Question: which of 12 crystals of space group C2/m that contain oxygen has a longitudinal speed of sound of 3.952 km/s, within 0.100 km/s? We calculate the longitudinal speed of sound with r2SCAN in the unnamed code, one candidate at a time. Earlier calculations give the mean nearest-neighbour distance for each candidate, as follows.

```
candidate   mean nearest-neighbour distance (Å)
V2Cd2O7                                  1.8022
InAu7O4                                  2.0698
Ca6Ge2SO                                 2.5443
Rb2CuAuO2                                2.1922
Li3Ag5O4                                 1.9127
Ca2MgHg3O6                               2.0469
CaMg2Hg3O6                               2.0291
Mg2ZnHg3O6                               2.0134
TiO2                                     1.8506
Mg2CdHg3O6                               2.0269
Sc2InCu3O6                               1.9031
Tl2CuAuO2                                2.0911
```

Among crystals of space group C2/m that contain oxygen, a larger mean nearest-neighbour distance has mostly gone with a lower longitudinal speed of sound in earlier results, so the search uses that.

The first run, for TiO2, gives 8.833 km/s. Too high, so we go to a larger mean nearest-neighbour distance: Rb2CuAuO2 (2.1922 Å), which gives 2.528 km/s. A straight line through the last two results puts the target at a mean nearest-neighbour distance of about 2.1150 Å. Of the candidates left, Tl2CuAuO2 comes nearest, at 2.0911 Å, and gives 1.788 km/s. The result for Tl2CuAuO2 moved away from the target, against the rule of thumb. So the mean nearest-neighbour distance is not all that counts. The search goes on. Since that is too low, we pick a crystal with a smaller mean nearest-neighbour distance, namely Sc2InCu3O6 at 1.9031 Å. It gives 6.251 km/s. The last two results, on a straight line, point to a mean nearest-neighbour distance of about 1.9999 Å. Mg2ZnHg3O6 is closest with 2.0134 Å and gives 4.167 km/s. A linear estimate puts the required mean nearest-neighbour distance at about 2.0248 Å. Among the remaining crystals Mg2CdHg3O6, at 2.0269 Å, is nearest. Its result is 3.990 km/s. This is the crystal that was sought, with a value matching 3.952 km/s.